We calculate the volume per atom of ScAuSn (half-Heusler) with r2SCAN+rVV10 in the unnamed plane-wave code at several values of the share of Sc replaced by Lu, and stop when it reaches 22.213 Å³ within 0.070 Å³. At present the workflow accepts just the settings 0, 25, 50, 75 and 100 %.

Our first run uses 50 % and returns 22.962 Å³. We are above the target, but one result cannot show the direction. A second run at 25 % gives 22.609 Å³. The change goes the right way but does not reach the target yet. A run further on, at 0 %, gives 22.249 Å³. The result matches 22.213 Å³ within the tolerance, and the search stops after three runs.